Biaxial strain in the (11-20) plane needed for a target maximum zone-centre phonon frequency without LO shift in SiGe (P6_3mc)

The biaxial strain in the (11-20) plane giving SiGe (P6_3mc) a maximum zone-centre phonon frequency without LO shift of 501.88 cm⁻¹ (within 1.00 cm⁻¹) is sought. Each run uses PET-OMAD-S in UPET 0.3.1. Runs are available only at -4.5, -3, -1.5 and 0 %.

At 0 %: 477.59 cm⁻¹. Result of the first run is below the target. That run already sat at the limit of the range, so the search can only move one way. -3 % gives 496.76 cm⁻¹. Estimate by straight line: -3.8 %. Next run at -4.5 %: 502.11 cm⁻¹. This is within the tolerance around the target of 501.88 cm⁻¹, so the search ends here after three runs.